The task: find, among 9 crystals that contain tellurium, a crystal whose band gap equals 2.1 eV to within 0.1 eV. RS-DDH calculations in VASP handle one candidate at a time. All structures were relaxed with PBEsol before these calculations. For each candidate, the mean atomic mass is already known:

```
candidate,mean atomic mass (u)
Li2Ga2TeSe3 (C2),64.7
Ca2GaAgTe4 (I-42m),96.0
MgGa2Te3Se (P1),89.4
MgGa2Te4 (I-4),96.3
MgGa2Te2Se2 (C2),82.4
GaCd2AgTe4 (I-42m),114.1
Li2Ga2TeS3 (C2),47.1
MgGa2TeSe3 (P1),75.5
Li2Ga2TeO3 (C2),41.1
```

To choose candidates, we use a trend from earlier results: among crystals that contain tellurium, a higher mean atomic mass mostly comes with a smaller band gap.

We start with GaCd2AgTe4, which gives 1.1 eV.

Too low, so we turn to a lower mean atomic mass and pick MgGa2Te2Se2 (82.4 u). The result is 2.4 eV.

A linear estimate from the last two results suggests a mean atomic mass of roughly 89.7 u. The closest remaining candidate is MgGa2Te3Se (89.4 u), which yields 2.3 eV.

Fitting a straight line to the last two results places the target at a mean atomic mass of about 103.4 u. MgGa2Te4, at 96.3 u, is the closest of those left, and its result is 2.1 eV.

This meets the target 2.1 eV, so this crystal is the one we look for. The search ends after four runs.